### Search over strain along [001] under uniaxial stress for a target minimum direct gap in SiGeO4 (Cmmm)

At which strain along [001] under uniaxial stress does the minimum direct gap of SiGeO4 (Cmmm) come to 2.32 eV, within 0.02 eV? Calculations with LDA in FLEUR MaX-R8.1 give the answer. Before these calculations, all structures had been relaxed with PBE. Keep in mind that runs exist for -1.5, 0, +1.5 and +3 % only.

Starting at 0 %, we obtain 2.63 eV. That is too high, and one run alone does not show which way to go, so a second run is made at -1.5 %. It gives 2.79 eV.

A straight line through the last two runs reaches the target at about +2.9 %. The nearest setting available is +3 %, which gives 2.32 eV. The result lies within the tolerance, and no further runs are needed.